The target is a minimum direct gap of 5.922 eV for AlN (rock salt), with a tolerance of 0.020 eV. We vary the biaxial strain in the (001) plane and compute each setting with PBEsol in SIESTA. The setup permits runs at -3, -2, -1 and 0 %. No intermediate or further settings enter the calculation.

At 0 %, the first calculation yields 5.686 eV. The first run uses the outermost setting and returns a value that is too low, so every remaining candidate lies on one side of it. The next run uses -2 % and gives 5.913 eV. With this result inside the tolerance around the target of 5.922 eV, the search concludes after two runs.